# Which biaxial strain in the (0001) plane gives MgZnSeS (P3m1) the volume per atom I want

Goal: a volume per atom of 24.291 Å³ for MgZnSeS (P3m1), within 0.050 Å³, by adjusting the biaxial strain in the (0001) plane. Calculations: PBE, VASP. Runs are possible at 0, +1, +2 and +3 % and at no other settings.

Starting at 0 %, I get 23.383 Å³. The result so far is too low. Since stretching a crystal usually gives it more volume, I moved to +1 %, which gives 23.691 Å³. Drawing a straight line through the last two results puts the target near +2.9 %. So next is +3 %, giving 24.300 Å³. That is within the tolerance, so the search ends here.